Goal: a minimum direct gap of 2.16 eV ± 0.08 eV among 14 crystals that contain lead. Candidates are calculated one by one (PBE, CP2K). From earlier calculations, the candidates have the following volumes per atom.

| candidate | volume per atom (Å³) |
|---|---|
| SnPb3Te4 (P4/mmm) | 35.09 |
| PbSb2O6 (P-31m) | 15.76 |
| SrTi2PbO6 (Amm2) | 12.74 |
| Pb4TeSeS2 (Cmmm) | 30.00 |
| Si2GePbO8 (P3) | 18.75 |
| Pb6Se5S (P2/m) | 29.90 |
| Ca2HfPbO6 (I4/m) | 13.90 |
| Ge2Pb3Se5 (R-3m) | 27.03 |
| Cd3PbSe2S2 (Pm) | 30.58 |
| SnPb2SeS2 (Cm) | 27.89 |
| K2SnPbBr6 (P4/mmm) | 42.13 |
| Pb4TeSe3 (R-3m) | 31.25 |
| LuNbPb2O6 (Fm-3m) | 14.62 |
| HfSnPb2O6 (I4/m) | 14.18 |

In earlier results for crystals that contain lead, volumes per atom and minimum direct gaps mostly move in opposite directions, a larger volume per atom going with a smaller minimum direct gap. This guides the choice.

Pb6Se5S comes first and yields 0.31 eV.

Too low. Next is SrTi2PbO6, whose volume per atom is smaller (12.74 Å³). Result: 2.62 eV.

A straight line through the last two results puts the target at a volume per atom of about 16.16 Å³. Nearest among those left is PbSb2O6 (15.76 Å³), which gives 1.94 eV.

A linear estimate places the target near a volume per atom of 14.78 Å³. Of the remaining candidates, LuNbPb2O6 (14.62 Å³) is closest and yields 2.19 eV.

This is the crystal sought. The search took four runs.